Selection from films that contain indium by band gap

To identify which of 12 films that contain indium has a band gap of 0.816 eV, within 0.090 eV, candidates are calculated singly with PBE in VASP.

The table lists the mean nearest-neighbour distance of the candidates, as obtained in earlier calculations.

```
candidate       crystal structure                     film  mean nearest-neighbour distance (Å)
AlInPt(110)          half-Heusler                    6.6 Å                               2.6315
In2SbAs(100)               Pmn2_1                    9.1 Å                               2.7163
AgInTe2(100)              P-42_1m                   14.7 Å                               2.7339
InTl(10-10)                  R-3m                    5.0 Å                               3.2865
In3SbAsP(100)                Imm2                   11.1 Å                               2.6567
In5AsP4(11-20)                R3m                    8.5 Å                               2.5652
K3In(111)                       –  12 Å, In at the surface                               3.9168
InAs(10-10)              wurtzite                    3.8 Å                               2.6414
NaInF4(11-20)                R-3m                    7.8 Å                               2.1394
AlIn2As2P(010)                 Cm                    4.2 Å                               2.4401
Al2InP3(11-20)               P3m1                    4.0 Å                               2.3435
AlInAsP(11-20)                R3m                   10.3 Å                               2.4581
```

The choice of candidates follows a trend seen in earlier results for films that contain indium, where a larger mean nearest-neighbour distance mostly goes with a smaller band gap.

For NaInF4(11-20), the first candidate, the band gap comes out as 4.093 eV. With the result too high, the search turns to a larger mean nearest-neighbour distance. InTl(10-10), with 3.2865 Å, gives 0.000 eV. This is below the target, so the next candidate has a smaller mean nearest-neighbour distance: In2SbAs(100), with a mean nearest-neighbour distance of 2.7163 Å. It gives 0.730 eV. The search ends here, since this crystal meets the target within the tolerance.